The question is which strain along [0001] under uniaxial stress brings the minimum direct gap of Li3Bi (P6_3/mmc) to 2.157 eV, within 0.010 eV. Each run uses PBE0 in PySCF 2.15.1. Structural relaxation used a different method, PBE. The search is limited to runs at -2.4, -1.6, -0.8 and 0 %.

Starting at 0 % gives 2.085 eV.

The first run used the extreme setting and gave a value that is too low, so only settings on one side remain. The next is -0.8 %, which gives 2.138 eV.

Right direction, too short a step. The next run, at -2.4 %, gives 2.239 eV.

The target lies between the results at -2.4 % and -0.8 %, so -1.6 % is next. It gives 2.189 eV.

Between the neighbouring settings -1.6 % and -0.8 % the result passes 2.157 eV, yet neither result is within tolerance. Closest: -0.8 %, with 2.138 eV. Interpolating linearly gives about -1.10 %.